## Crystals of space group P-3m1 screened by density of states near the Fermi level

Calculations with PBEsol in GPAW are used to find which of 11 crystals of space group P-3m1 has a density of states near the Fermi level of 0.193 states/eV per atom. Candidates are taken one by one, and a deviation of up to 0.020 states/eV per atom is accepted. Relaxation of the structures was done earlier, using rev-vdW-DF2.

For each candidate, the mean atomic mass is already available:

| candidate | mean atomic mass (u) |
|---|---|
| FeI2 | 103 |
| NaAgB2C2 | 29 |
| HfTiSe4 | 90 |
| FeCl2 | 42 |
| HfVSe2S2 | 75 |
| Ga2Ge2Te5 | 103 |
| VPt2Se6 | 102 |
| VSn2Se6 | 85 |
| Zr2VSe6 | 79 |
| CuAgB2C2 | 36 |
| Hf2VSe6 | 98 |

Previous results for crystals of space group P-3m1 suggest a link: a higher mean atomic mass mostly comes with a higher density of states near the Fermi level. The choice of candidates follows this.

The first calculation, for NaAgB2C2, gives 0.127 states/eV per atom. Since the value is too low, CuAgB2C2 is chosen next for its higher mean atomic mass, 36 u. It gives 0.181 states/eV per atom. That settles it: this is the crystal that was looked for.